Matching a set band gap among crystals of space group Cmc2_1

Target: a band gap of 2.2 eV, within 0.1 eV, among 10 crystals of space group Cmc2_1. Candidates are run one by one with PW91 in GPAW 26.7.0. The structures used here were relaxed with PBEsol in advance. The mean atomic mass of each candidate is already known:

| candidate | mean atomic mass (u) |
|---|---|
| GePb3C2 | 119.7 |
| GeSn3C2 | 75.5 |
| Ga2InN3 | 49.4 |
| Si2N2O | 20.0 |
| Ti2N2O | 27.9 |
| Ge2N2O | 37.9 |
| AlGaInN3 | 42.3 |
| Si3GeC2 | 30.2 |
| Al3Sb2P | 59.2 |
| Al3PN2 | 23.3 |

The choice is guided by earlier results for crystals of space group Cmc2_1: where the mean atomic mass is higher, the band gap is mostly smaller.

1. Al3Sb2P is run first and yields 1.4 eV.
2. Too low. Next comes AlGaInN3, with a lower mean atomic mass of 42.3 u, giving 1.5 eV.
3. That is too low, so a crystal with a lower mean atomic mass is next: Ti2N2O, at 27.9 u. It gives 2.2 eV.

This crystal is the one looked for, found after three runs.